Search among crystals that contain indium for a target volume per atom

Among 12 crystals that contain indium, we look for one with a volume per atom of 16.697 Å³ within 0.400 Å³. The volume per atom is calculated for one candidate at a time with r2SCAN in GPAW.

The candidates and their known mean atomic masses are listed below.

```
candidate     structure  mean atomic mass (u)
GaIn2As3          I-4m2                 87.35
GaIn               Aem2                 92.27
In2Ag3Sn         P4/mmm                111.99
Al3In3P2N4         P3m1                 45.28
Li2LaIn         Heusler                 66.90
Al3In3As2N4        P3m1                 52.61
InTlS2             R-3m                 95.83
In4AsP3              Pm                 78.39
GaInCdSe4           I-4                 87.55
In8As5P3             Pm                 86.63
LaIn3        Cu3Au type                120.84
InBN2             P-6m2                 38.41
```

Earlier results are available for crystals that contain indium. They show that the volume per atom mostly rises with the mean atomic mass, so a higher mean atomic mass points to a larger volume per atom. This guides the selection.

The first candidate is In8As5P3, with a volume per atom of 27.302 Å³. The result is above the target. A lower mean atomic mass is chosen next: InBN2, with 38.41 u, which gives 11.617 Å³. A straight line through the last two results puts the target at a mean atomic mass of about 54.03 u. Of the remaining candidates, Al3In3As2N4 comes nearest, with 52.61 u. It gives 16.778 Å³. The crystal therefore meets the target. No further candidates were examined.